This record follows a search for the share of K replaced by Na that brings the mean nearest-neighbour distance of K4Br2O (I4/mmm) to 2.5114 Å, within 0.0030 Å. All runs used MACE-MPA-0 in MACE. Keep in mind that runs exist for 0, 25, 50, 75 and 100 % only.

We start at 0 %, which gives 2.7939 Å. With the first run at the edge of the range and its value too high, there is just one direction left. We continue with 50 % and obtain 2.5119 Å. That is close enough to the target of 2.5114 Å, and the search ends after two runs.